This part searches for a value of the pressure that brings the density of ZrNi2PtSi4 (Pm) to 7.90 g/cm³. Results within 0.04 g/cm³ count as a match. The method is PBEsol, and the program is VASP 6.6.1. Results can be computed for 0, 4, 8 and 16 GPa, but not for any other setting.

The first run, at 0 GPa, gives 7.65 g/cm³. So far the result is too low. Since pressure raises the density, the next setting should be 4 GPa. The run with 4 GPa gives 7.91 g/cm³.

This value is close enough to 7.90 g/cm³. No further runs are needed. Interpolation between the runs suggests that 7.90 g/cm³ is reached exactly at about 3.85 GPa.